### A target bulk modulus among crystals that contain tellurium

Which of 11 crystals that contain tellurium has a bulk modulus of 54.4 GPa, within 4.0 GPa? We calculate the bulk modulus one candidate at a time with PBEsol in GPAW. The table below lists the mean nearest-neighbour distance for each candidate, taken from earlier calculations.

```
candidate   structure  mean nearest-neighbour distance (Å)
NaAlTe2        I4/mcm                                2.833
Cd4TeS3          Pmm2                                2.556
Hg4TeSe3         Pmm2                                2.683
MgZnTe2         P-4m2                                2.676
Cs2TeI6         Fm-3m                                3.193
ScTe        NiAs type                                2.904
Ba2HgTeO6       Fm-3m                                2.178
ZnCdHg2Te4      I-42m                                2.700
GaCuTe2         I-42d                                2.567
BaSrZnTeO6      F-43m                                2.127
RbBiTe2          R-3m                                3.259
```

The choice is guided by earlier results for crystals that contain tellurium, where a larger mean nearest-neighbour distance mostly went along with a lower bulk modulus.

Candidate one: ZnCdHg2Te4. Result: 43.4 GPa. The result is below the target, which points to a crystal with a smaller mean nearest-neighbour distance. For Cd4TeS3, with a mean nearest-neighbour distance of 2.556 Å, the value obtained is 55.9 GPa. The value is within the tolerance, so the search ends with this crystal after two runs.